The task is to find which of 13 crystals of two elements has a Drude plasma energy of 4.8 eV, to within 0.1 eV. The Drude plasma energy is calculated for one candidate at a time with optB88-vdW in VASP.

Previous calculations provide the Fermi velocity for each candidate, as follows.

| candidate | mean Fermi velocity (×10⁵ m/s) |
|---|---|
| NbRh (P4/mmm) | 6.0 |
| MgPd (CsCl type) | 8.1 |
| TiMo (CsCl type) | 4.1 |
| NbMo (CsCl type) | 8.4 |
| AlRu (CsCl type) | 5.4 |
| TiAl (P4/mmm) | 3.6 |
| WMo (CsCl type) | 6.3 |
| ZrMo (CsCl type) | 4.5 |
| ZrN (rock salt) | 9.9 |
| MgAg (CsCl type) | 12.9 |
| MgAu (CsCl type) | 13.4 |
| Cu2Ir (CdI2 type) | 4.1 |
| TaMo (CsCl type) | 8.0 |

In crystals of two elements, earlier calculations show the Drude plasma energy tending to be higher when the Fermi velocity is higher. Candidates are chosen with this in mind.

The first calculation, for ZrMo, yields 8.4 eV.

The value exceeds the target. We therefore moved to TiAl, whose Fermi velocity is lower at 3.6 ×10⁵ m/s, and obtained 4.8 eV.

This crystal meets the requirement, and no further candidates need checking.